### Tuning the density of HfS2 (R-3m) through the share of Hf replaced by Zr

At which share of Hf replaced by Zr does the density of HfS2 (R-3m) reach 5.495 g/cm³, within 0.080 g/cm³? Calculations with SevenNet-l3i5+D3(BJ) in SevenNet 0.13.0 should answer this. The choice is limited to 0, 25, 50 and 75 %. Settings in between can't be run.

At 50 %, the result is 4.953 g/cm³. The value is below the target. To see which way the setting acts, we try 75 % and get 4.395 g/cm³.

The last two runs, joined by a straight line, point to about 26 %. So the next run is at 25 %, the nearest setting available, and it gives 5.516 g/cm³. Good enough. The search is finished.